The search here runs through 11 films with (110) faces, looking for an ionisation energy of 7.753 eV within 0.200 eV. Each candidate is calculated in turn with LDA, using SIESTA 5.4.2. Before these calculations, the crystal structures had been relaxed with PBEsol. For every candidate, the band gap is known from previous calculations:

| candidate | crystal structure | film | band gap (eV) |
|---|---|---|---|
| Mg3ClF5(110) | – | 10 Å, Cl at the surface | 2.5 |
| BeTe(110) | zinc blende | 11.9 Å | 1.7 |
| NaPN2(110) | I-42d | 10.5 Å | 2.9 |
| ScN(110) | rock salt | 9.5 Å | 0.3 |
| HfTiSe4(110) | I4_1/amd | 6.2 Å | 0.8 |
| InP(110) | zinc blende | 16.7 Å | 1.0 |
| MgF2(110) | rutile | 13.1 Å | 5.7 |
| RbAuO(110) | I4/mmm | 14.0 Å | 1.5 |
| MgV2O6(110) | C2/m | 13.0 Å | 2.1 |
| CsKSiF6(110) | F-43m | 9.1 Å | 6.8 |
| HfTiO4(110) | I4_1/amd | 4.8 Å | 3.1 |

For films with (110) faces, earlier calculations suggest that the ionisation energy is mostly higher when the band gap is larger. The choice of candidates follows that trend.

1. First up is MgF2(110), with a result of 9.126 eV.
2. Too high, then. Next is HfTiO4(110), whose band gap of 3.1 eV is smaller, and it yields 7.695 eV.

This crystal fits, and the search ends here.